The target is a bulk modulus of 62 GPa, within 9 GPa, among 9 crystals of space group P6_3/mmc. Calculations with PBEsol in the unnamed code were done for one candidate at a time. The table below lists the volume per atom of each candidate, taken from earlier calculations.

| candidate | volume per atom (Å³) |
|---|---|
| Pb | 29.91 |
| VIr3 | 13.61 |
| Rh | 13.52 |
| Cu3Si | 11.55 |
| Ti2GeC | 13.01 |
| Ag | 16.67 |
| MgZn2 | 15.87 |
| Nb2GaC | 14.19 |
| Nb2InC | 15.48 |

Among crystals of space group P6_3/mmc, previous results show that the bulk modulus is mostly lower where the volume per atom is larger, so the choice was guided by the volume per atom.

The search started with Nb2InC, giving a bulk modulus of 174 GPa. Since the result is too high, I moved to Ag, whose volume per atom is larger at 16.67 Å³, and this gives 119 GPa. The value is above the target, so the next candidate has a larger volume per atom. This is Pb (29.91 Å³), which gives 47 GPa. The search therefore ended without a match. On the basis of the results so far and the rule guiding the search, the crystal being sought should have a volume per atom between 16.67 Å³ and 29.91 Å³, yet none of the untried candidates falls within that range. The closest result was that of Pb, at 47 GPa.